## Required pressure for a target lattice parameter a in ZrHfPb2O6 (P4/mmm)

Task: find the pressure at which the lattice parameter a of ZrHfPb2O6 (P4/mmm) reaches 4.1488 Å, within 0.0070 Å. Calculations use PBE in VASP 6.6.1. The calculations cover 0, 4, 8 and 16 GPa. No other settings are available.

We begin at 0 GPa and get 4.1695 Å. The value so far is too high. Since pressure usually shortens the lattice parameters, the next setting is 8 GPa. It gives 4.1075 Å.

By a straight line through the last two results, the target lies at about 2.7 GPa. Closest setting: 4 GPa. It gives 4.1369 Å. The search ends without a match. 0 GPa and 4 GPa are neighbours, and their results bracket 4.1488 Å. Both miss the tolerance. The closest is 4 GPa at 4.1369 Å. Linear interpolation puts the target near 2.5 GPa.